We want to know at which strain along [001] under uniaxial stress the density of VO2 (rutile) comes to 4.803 g/cm³, allowing 0.004 g/cm³ either way. PBEsol calculations in VASP 6.6.1 will tell us. Keep in mind that runs exist for -2, -1, 0, +1 and +2 % only.

The first run, at 0 %, gives 4.763 g/cm³. The current value is too low. We know that stretching a crystal usually lowers its density. That points to −1 % as the next setting, and it gives 4.783 g/cm³. Drawing a straight line through the last two results, we expect the target at about −2.0 %. We run at the closest available setting, −2 %, and get 4.804 g/cm³. We are within the tolerance now, so the search stops here after three runs.